Which biaxial strain in the (110) plane brings the density of YBi2ClO4 (P4/mmm) to 7.68 g/cm³ within 0.01 g/cm³? LDA runs in CP2K 2026.2 decide it. Runs are possible only at 0, +0.75, +1.5 and +2.25 %.

Beginning at +2.25 %: 7.58 g/cm³. Because stretching a crystal usually lowers its density and the current value is too low, +0.75 % is tried next. It gives 7.77 g/cm³. By a linear estimate the target lies at about +1.46 %. Next run at +1.5 %, the nearest setting: 7.68 g/cm³. That meets the target of 7.68 g/cm³ within tolerance after three runs. Search complete.

The table lists each run in sequence.

| strain (%) | density (g/cm³) |
|---|---|
| 2.25 | 7.58 |
| 0.75 | 7.77 |
| 1.5 | 7.68 |